# Screening crystals that contain magnesium by elastic constant C44

Which of these 12 crystals that contain magnesium has an elastic constant C44 of 8.1 GPa, within 0.8 GPa? We find out by running PET-OMAD-S in UPET on one candidate at a time.

Here is the volume per atom for each candidate, taken from earlier calculations.

| candidate | structure | volume per atom (Å³) |
|---|---|---|
| Mg5SeS4 | R3m | 23.225 |
| MgZnAu6 | P4/mmm | 16.455 |
| Mg2ZnAsP | P3m1 | 18.879 |
| Mg3ScB8 | P6/mmm | 9.554 |
| MgAg2SnS4 | I-42m | 23.215 |
| LiMgSn | P6_3/mmc | 21.568 |
| MgCdHgS3 | P3m1 | 24.160 |
| Mg3ZnSe4 | P-43m | 25.183 |
| Mg2CdPCl3 | P4/mmm | 20.941 |
| Mg6HgTe7 | R3m | 33.516 |
| MgTl2C2 | P-3m1 | 16.527 |
| Mg4TlSb | R-3m | 25.670 |

For crystals that contain magnesium, earlier results tell us something useful: when the volume per atom is larger, the elastic constant C44 is mostly lower. So we let the volume per atom steer the search.

1. We begin with MgAg2SnS4 and get 24.9 GPa.
2. The result is above the target, so we go for a larger volume per atom. With Mg3ZnSe4, at 25.183 Å³, we get 22.1 GPa.
3. Too high. We move to a larger volume per atom and take Mg4TlSb, whose volume per atom is 25.670 Å³. It gives 27.3 GPa.
4. For Mg4TlSb, the value drifts away from the target, which tells us volume per atom is not the only thing that counts. We carry on with the search. Since we're above the target, we try Mg6HgTe7, with its larger volume per atom of 33.516 Å³. It gives 8.1 GPa.

So this is the crystal we are looking for, and we stop after four runs.